# Which pressure gives GaAlN2 (P3m1) the minimum direct gap we want?

Using PBEsol in VASP, I look for the pressure at which the minimum direct gap of GaAlN2 (P3m1) equals 2.94 eV, within 0.02 eV. I can only run the calculations at 0, 3, 6, 9 and 12 GPa, so the answer must be picked from these settings.

At 0 GPa, the first result is 2.84 eV.

Too low on the first run, at a setting that cannot be pushed further: so the remaining candidates all lie on one side. The next run uses 3 GPa and gives 2.95 eV.

That is close enough to 2.94 eV, and the search ends.

If I interpolate between the runs, I expect exactly 2.94 eV at about 2.73 GPa.